# Tuning the volume per atom of In2CuSe3Br (P1) by strain along [100] under uniaxial stress

This page records a search for the strain along [100] under uniaxial stress that brings the volume per atom of In2CuSe3Br (P1) to 29.34 Å³ (tolerance 0.02 Å³), using PBE as implemented in GPAW 26.7.0. The available settings are limited to -1, 0, +1 and +2 %.

At 0 %, the initial calculation yields 29.44 Å³.

So far the value is too high. It is known that stretching a crystal usually gives it more volume. The search therefore continues with −1 %, and the result is 29.34 Å³.

This agrees with the target of 29.34 Å³ within the tolerance, and the search ends after two runs.